FeCoNiPt (Pmmm): setting the in-plane stress by way of the biaxial strain in the (010) plane

Using PET-OMat-S in UPET 0.3.1, we look for the biaxial strain in the (010) plane that brings the in-plane stress of FeCoNiPt (Pmmm) to -5.74 GPa, within 0.50 GPa. Now, runs can be done at -2.4, -1.2, +1.2 and +2.4 %, but not at any other setting.

The first run is at -1.2 %, and it comes out at -2.95 GPa.

What we have so far is too high. Physics helps here: more stretching needs more tensile stress. Following that, the next setting is -2.4 %, and it gives -6.00 GPa. So we have hit the target of -5.74 GPa within the tolerance, and it took two runs in total.